### CaEuMn4P4 (P2/m): finding the right biaxial strain in the (001) plane for a target volume per atom

Looking for the biaxial strain in the (001) plane that puts the volume per atom of CaEuMn4P4 (P2/m) at 16.826 Å³ to within 0.040 Å³, using MACE-MPA-0 calculations in MACE. The available settings are limited to -1.6, -0.8, 0, +0.8 and +1.6 %, and the answer must be sought among these.

The first run, at 0 %, gives 17.038 Å³. With the value too high and knowing that stretching a crystal usually gives it more volume, we step over to -1.6 %. That run gives 16.670 Å³. The linear estimate says about -0.92 %. We ran the nearest available setting, -0.8 %, and got 16.852 Å³. This falls within the tolerance of the target, and the search ends after three runs.